The question is which of 8 crystals of space group P2_1/c that contain oxygen has a minimum direct gap of 4.14 eV, within 0.01 eV. I calculate the minimum direct gap for one candidate at a time with r2SCAN+rVV10 in VASP. For the structures, I used those obtained earlier by relaxation with PBE.

I use the known mean atomic mass of each candidate, given in this table:

```
candidate  mean atomic mass (u)
Sr2ZrHfO6                  54.1
LuTaO4                     70.0
HfO2                       70.2
TiO2                       26.6
YTaO4                      55.6
ScTaO4                     48.3
ZrO2                       41.1
LaTaO4                     64.0
```

In earlier results for crystals of space group P2_1/c that contain oxygen, the ones with a higher mean atomic mass have mostly shown a larger minimum direct gap. This guides which candidate I try next. Run 1: Sr2ZrHfO6, with a minimum direct gap of 4.38 eV. The value is above the target. I move to ScTaO4, whose mean atomic mass is lower (48.3 u), and obtain 4.14 eV. The result is close enough to 4.14 eV, so this crystal is my answer.